## Screening films that contain gallium for a target electron affinity

Aim: among 12 films that contain gallium, find one with an electron affinity of 3.9 eV, within 0.1 eV. Candidates are calculated one by one with PBEsol in VASP. Earlier calculations already provide the band gaps of the candidates, shown here:

| candidate | crystal structure | film | band gap (eV) |
|---|---|---|---|
| AlGaPN(11-20) | R3m | 8.6 Å | 0.26 |
| AlGa2In2P5(010) | Imm2 | 7.9 Å | 1.06 |
| GaInSbAs(11-20) | R3m | 10.8 Å | 0.54 |
| GaIn2Sb3(010) | Imm2 | 20.3 Å | 0.18 |
| ScAlGaN3(010) | Imm2 | 4.3 Å | 1.94 |
| GaP(10-10) | – | 10 Å, P at the surface | 1.30 |
| Ga2SeS(100) | Pmn2_1 | 3.7 Å | 1.11 |
| Ga2In2SbAs3(11-20) | R3m | 10.6 Å | 0.64 |
| AlGaIn3P5(010) | Imm2 | 8.1 Å | 1.10 |
| GaIn2AsP2(010) | Imm2 | 6.1 Å | 0.39 |
| AlGa2Sb2As(11-20) | P3m1 | 8.5 Å | 0.68 |
| AlGaIn2P4(010) | Cm | 4.0 Å | 1.93 |

Among films that contain gallium, those whose band gap is larger have mostly shown a smaller electron affinity in earlier results. The search uses this as a guide.

The search starts with AlGaPN(11-20), which gives 4.4 eV. This is too high. The next candidate should have a larger band gap. AlGa2Sb2As(11-20), at 0.68 eV, gives 4.1 eV. A straight line through the two latest results reaches the target at a band gap of about 0.96 eV. Next is AlGa2In2P5(010), the closest left at 1.06 eV, giving 4.2 eV. The result for AlGa2In2P5(010) moved away from the target, against the rule of thumb, so band gap is not all that counts. The search goes on. To come down, the next choice is GaP(10-10), whose band gap of 1.30 eV is larger. It gives 3.9 eV. With this result the search has found its crystal, after four runs.